Calculations with r2SCAN in VASP are used to find, among 10 crystals of space group I-4, one whose formation energy is -1.33 eV/atom within 0.09 eV/atom. Candidates are taken one at a time.

Values of the volume per atom for all candidates, obtained in earlier calculations, are collected in the table below.

| candidate | volume per atom (Å³) |
|---|---|
| ZrHfTiSiS8 | 19.30 |
| GeCO4 | 10.99 |
| HfZn4SiO8 | 12.43 |
| Cd4TeSeS2 | 28.52 |
| ZnCuAgSiSe4 | 22.61 |
| Zn2AlPN4 | 10.36 |
| AlGaInBiSb4 | 34.15 |
| GeSnS4 | 26.48 |
| KLaZrHfO6 | 13.70 |
| LaTiSnO6 | 13.56 |

In earlier results for crystals of space group I-4, a higher formation energy was mostly found where the volume per atom was larger. This relation, limited to crystals of space group I-4, is used to select candidates.

The search starts with ZnCuAgSiSe4, which gives -0.45 eV/atom. Too high, so the search moves to a smaller volume per atom. KLaZrHfO6, at 13.70 Å³, yields -3.58 eV/atom. Joining the last two results by a straight line gives a volume per atom of about 20.10 Å³ for the target. ZrHfTiSiS8, with 19.30 Å³, is the closest of those remaining and gives -1.28 eV/atom. This is the crystal sought, as its value is close enough to -1.33 eV/atom.